Calculations with PBE in the unnamed code serve to determine the strain along [010] under uniaxial stress at which FeCo9 (Amm2) reaches a volume per atom of 10.829 Å³, within 0.006 Å³. The accessible settings are limited to -3, -2, -1 and 0 %, and no intermediate values can be run.

Starting at 0 %, the result is 10.953 Å³.
At this stage the value is too high. Given that stretching a crystal usually gives it more volume, -2 % is the setting to try next, and it gives 10.872 Å³.
Drawing a straight line through the last two results points to about -3.1 %. At -3 %, the nearest setting available, the result is 10.828 Å³.
That result lies within the tolerance, so the search stops here after three runs.